Runs with PBEsol in ABINIT 10.8.3 determine at which pressure the density of YGaN2 (P-4m2) equals 5.549 g/cm³, within 0.010 g/cm³. For this question, the workflow performs runs at 0, 2.5, 5 and 7.5 GPa and at no intermediate setting.

A first run at 0 GPa returns 5.357 g/cm³. Because pressure raises the density, a result that is too low points to 2.5 GPa as the next setting. That run gives 5.452 g/cm³.

A linear estimate from the last two runs puts the target near 5.1 GPa. We run at 5 GPa, the closest available setting, and obtain 5.542 g/cm³. This value falls within the tolerance, and the search concludes.